Exercise: at which strain along [0001] under uniaxial stress does the minimum direct gap of Ga3InN4 (P3m1) reach 0.80 eV, within 0.01 eV? Calculations with PBEsol in Quantum ESPRESSO 7.5 answer this. Runs are possible only at -3, -2, -1 and 0 %.

Run 1, at -1 %, gives 0.76 eV. The value is below the target, but one point gives no direction. A second run at -3 % gives 0.88 eV.

A linear estimate gives about -1.7 %. The nearest setting that can be run is -2 %. It gives 0.83 eV. Between -2 % and -1 % the result passes 0.80 eV, but no available setting lies within the tolerance. Best: -2 %, giving 0.83 eV. A straight line through the two results gives about -1.6 % for 0.80 eV.